Selecting among crystals that contain selenium by effective hole mass

The search covers 9 crystals that contain selenium for an effective hole mass of 0.147 mₑ ± 0.020 mₑ. Each candidate is calculated separately with PBE+rVV10L in VASP 6.6.1. Crystal structures were relaxed beforehand with PBE+D3(BJ).

The candidates and their minimum direct gaps, from earlier calculations:

```
candidate    structure  minimum direct gap (eV)
TeSe5               C2                    0.355
WSeS               R3m                    1.811
Se5O                C2                    1.127
Mo4Te2Se5S          Pm                    1.005
Al4Se3S           P3m1                    2.175
Bi3SbTe3Se3         Pm                    0.309
Ga4TeSe3          P3m1                    0.446
Sc3SbTe3Se3         Pm                    0.866
Hf2Se3S             Cm                    0.398
```

Earlier results for crystals that contain selenium show that those with a larger minimum direct gap mostly have a larger effective hole mass. This guides the choice of the next candidate.

The first candidate is Sc3SbTe3Se3, with an effective hole mass of 0.326 mₑ. To bring the value down, Ga4TeSe3 (minimum direct gap 0.446 eV, so smaller) is tried: 0.145 mₑ. With this result inside the tolerance, this crystal is the answer. The search ends.